At which biaxial strain in the (0001) plane does the density of TiMoTe2S2 (P-6m2) reach 5.745 g/cm³, within 0.009 g/cm³? To answer this, calculations with rev-vdW-DF2 in VASP are run at several settings. For this question we are restricted to runs at 0, +0.75, +1.5 and +2.25 %.

A first calculation at +1.5 % returns 5.808 g/cm³. The result up to this point is too high. It is known that stretching a crystal usually lowers its density, so the setting has to be shifted accordingly, and with +2.25 % the calculation gives 5.747 g/cm³. That is within the tolerance around the target of 5.745 g/cm³, which brings the search to an end.